I sought, among 9 crystals of space group R3c, a crystal with a Young's modulus of 172.75 GPa within 9.00 GPa. The Young's modulus was computed with SevenNet-l3i5+D3(BJ) in SevenNet 0.13.0, one candidate at a time. The table below gives the formation energy for each candidate, as obtained in earlier calculations.

| candidate | formation energy (eV/atom) |
|---|---|
| LiTaO3 | -2.7558 |
| AlInO3 | -2.3267 |
| GaInS3 | -0.6316 |
| Na3AsSe3 | -0.8320 |
| ScInO3 | -2.6076 |
| MgSiO3 | -2.7151 |
| NaNbO3 | -2.4571 |
| ScAlO3 | -3.3275 |
| ZrZnO3 | -2.5383 |

In earlier results for crystals of space group R3c, the formation energy and the Young's modulus have mostly moved in opposite directions, a higher formation energy going with a lower Young's modulus. I follow this trend in picking the next candidate.

I began with ZrZnO3, for which the Young's modulus comes out as 158.66 GPa. Too low. The next choice is therefore MgSiO3, with a lower formation energy of -2.7151 eV/atom. Its result is 315.16 GPa. From the last two results, a linear estimate gives a formation energy of about -2.5542 eV/atom for the target. The candidate left with the closest formation energy is ScInO3 (-2.6076 eV/atom), and it gives 174.27 GPa. The search is over: this is the crystal that meets the target of 172.75 GPa.